At which strain along [001] under uniaxial stress does the effective hole mass of YScTaNbO8 (P2) come to 1.888 mₑ, within 0.002 mₑ? Calculations with PBEsol in SIESTA 5.4.2 are used to answer this. The structures used had previously been relaxed with r2SCAN. Calculations are available only at the following settings: -3.6, -2.4, -1.2 and 0 %.

Starting at -1.2 %, the result is 1.954 mₑ. The value is too high. As a single run gives no direction, a second is made at 0 %, giving 2.034 mₑ. The last two runs, joined by a straight line, point to about -2.2 %. The nearest setting that can be used is -2.4 %, giving 1.895 mₑ. The last step went the right way but not far enough, so the next run is at -3.6 %. It gives 1.889 mₑ. That is close enough to 1.888 mₑ, and no further runs are made. In total four runs were needed.